# Matching a wanted maximum atomic spin moment across films with (10-10) faces

Calculations with LDA in VASP, one candidate at a time, look for a maximum atomic spin moment of 1.929 μB within 0.100 μB among 13 films with (10-10) faces. The structures used had been relaxed with PBEsol. Earlier calculations give the density of states near the Fermi level of each candidate:

```
candidate            crystal structure                     film  DOS within 0.2 eV of the Fermi level (states/eV per atom)
FeGe(10-10)                     P6/mmm                   15.6 Å                                                       1.01
V3P2S(10-10)                         –    8 Å, S at the surface                                                       1.05
Ti2Cr2BiSb3(10-10)                   –  14 Å, Bi at the surface                                                       0.63
MnPdGe(10-10)                        –  10 Å, Pd at the surface                                                       0.53
Mn5Pd3Pt2Ge5(10-10)                  –  10 Å, Pt at the surface                                                       0.56
V3P2Se(10-10)                        –   8 Å, Se at the surface                                                       1.06
MnSe(10-10)                  NiAs type                    6.5 Å                                                       0.80
MnPdTe2(10-10)                   P-3m1                   14.3 Å                                                       0.61
Ti2Cr2Sb3P(10-10)                    –   14 Å, P at the surface                                                       0.70
FePd(10-10)                  NiAs type                    9.3 Å                                                       0.87
MnFeTe2(10-10)                   P-3m1                   10.6 Å                                                       0.84
V3AsP2(10-10)                        –   8 Å, As at the surface                                                       1.02
TiCrSb2(10-10)                   P-3m1                   14.0 Å                                                       0.64
```

Among films with (10-10) faces, those with a higher density of states near the Fermi level have mostly had a smaller maximum atomic spin moment in earlier results, which guides the search.

The first candidate, MnSe(10-10), gives 3.540 μB.

The result is too high, which points to a higher density of states near the Fermi level. The next candidate is therefore V3P2S(10-10), with a density of states near the Fermi level of 1.05 states/eV per atom, and it gives 0.000 μB.

The last two results, joined linearly, point to a density of states near the Fermi level of about 0.91 states/eV per atom. Of those left, FePd(10-10) is closest (0.87 states/eV per atom). Result 2.951 μB.

A straight line through the last two results puts the target at a density of states near the Fermi level of about 0.93 states/eV per atom. Nearest among those left is FeGe(10-10) (1.01 states/eV per atom), giving 1.273 μB.

The results and the search rule point to a density of states near the Fermi level between 0.87 states/eV per atom and 1.01 states/eV per atom. No untried candidate falls inside that range, so the search stops here. The closest was FeGe(10-10), at 1.273 μB.